### Search over strain along [100] under uniaxial stress for a wanted volume per atom of TaMoN (P4/nmm)

What strain along [100] under uniaxial stress brings the volume per atom of TaMoN (P4/nmm) to 12.42 Å³, within 0.01 Å³? This was settled by calculations with PBE, using VASP. The answer has to be looked for among -1.6, -0.8, 0, +0.8 and +1.6 %, since runs are possible at these settings only.

A value of 12.56 Å³ was obtained from the first run, at +0.8 %. So far the value is too high. The next setting, -0.8 %, was picked on the side indicated by the fact that stretching a crystal usually gives it more volume, and it gave 12.47 Å³. From a straight line through the last two runs, the target is expected at about -1.69 %. The closest available setting is -1.6 %, and it gave 12.42 Å³. This agrees with the target of 12.42 Å³ within the tolerance. In total, three runs were made.